### Density of Zr2CoSi2 (C2/m) as a function of strain along [001] under uniaxial stress

This section describes a search for the strain along [001] under uniaxial stress that brings the density of Zr2CoSi2 (C2/m) to 6.181 g/cm³, within a tolerance of 0.005 g/cm³. All runs used r2SCAN in VASP. Only the settings -1.5, -0.75, 0, +0.75 and +1.5 % are accessible in these calculations.

The first run, at +1.5 %, gives 6.171 g/cm³. Our value is too low. We know that stretching a crystal usually lowers its density, so the next setting to try is 0 %, and it yields 6.219 g/cm³.

With the target between the values at 0 % and +1.5 %, the next setting is +0.75 %, between the two, giving 6.195 g/cm³. The search ends without a setting that satisfies the tolerance. Although the target of 6.181 g/cm³ falls between the results at +0.75 % and +1.5 %, both miss it by more than the tolerance. The nearer result is that of +1.5 %, at 6.171 g/cm³, and interpolating linearly gives about +1.19 %.